Our aim was to locate the thickness of a film with (001) faces at which NiCu (C2/m) has a mean nearest-neighbour distance of 2.4131 Å, allowing a deviation of 0.0010 Å, and we did this through a series of PBEsol calculations in VASP. Our runs are restricted to 4.2, 8.5, 12.7 and 17 Å, which means any answer must come from among these points.

The first run, at 12.7 Å, gave 2.4305 Å.

That was higher than wanted, but one run could not show which way to go, so we probed at 4.2 Å as well and found 2.4129 Å.

The result matches the target of 2.4131 Å within the tolerance, and with two runs made the search was finished.